We searched for the pressure that gave ZrRu3C (Pm-3m) a lattice parameter a of 4.022 Å, within 0.001 Å. The calculations used PBEsol in VASP. We could run the calculations at 0, 2, 4 and 6 GPa and at no other settings.

The search began at 0 GPa, which gave 4.049 Å. So far the result was too high. It is known that pressure usually shortens the lattice parameters. That pointed to 4 GPa as the next setting. The run gave 4.031 Å.

The linear estimate from the last two runs was about 6.0 GPa. The nearest setting we could use was 6 GPa. There the value was 4.022 Å. This was within the tolerance. The search stopped.